Biaxial strain in the (0001) plane as a control parameter for the strain normal to the plane of ZrHf2Se3S3 (P3m1)

The question addressed here is the biaxial strain in the (0001) plane needed for the strain normal to the plane of ZrHf2Se3S3 (P3m1) to reach 0.427 % within 0.070 %. It is answered by rev-vdW-DF2 calculations run in VASP. Calculations are available only at -1.5, -0.75, +0.75 and +1.5 %.

The initial run is made at +1.5 % and gives -0.695 %. So far the value is too low. It is known that a crystal that is stretched in a plane usually gets thinner across it. The next run accordingly used +0.75 % and obtained -0.332 %. A straight line through the last two runs reaches the target at about -0.82 %. The nearest available setting is -0.75 %, which gives 0.388 %. This satisfies the tolerance around the target 0.427 %, and the search concludes after three runs.